Adjustment of share of Ca replaced by Pb to reach a set Debye temperature for CaSe (rock salt)

This search determined the share of Ca replaced by Pb at which the Debye temperature of CaSe (rock salt) equalled 243.22 K within 6.00 K, using PBEsol in VASP. At no setting other than 0, 25, 50, 75 and 100 % was a run possible.

The search began at 25 %, where the calculation gave 277.04 K. The result was too high, and by itself it could not show the direction to take. A run at 50 % followed and gave 241.51 K. This was within the tolerance, and the search ended. Interpolation between the runs placed the exact value of 243.22 K at roughly 48.8 %.